This memo describes a search for the biaxial strain in the (10-10) plane at which SnS2 (CdI2 type) has a strain normal to the plane of 0.505 %, with a tolerance of 0.050 %. The calculations use HSE06+D3 in VASP. Only the following settings can be evaluated: -1.6, -0.8, +0.8 and +1.6 %.

The first run, at -0.8 %, gives 0.247 %.

The value so far is too low. Since a crystal that is stretched in a plane usually gets thinner across it, the next run uses -1.6 %, which gives 0.504 %.

This is within the tolerance of the target, and the search ends.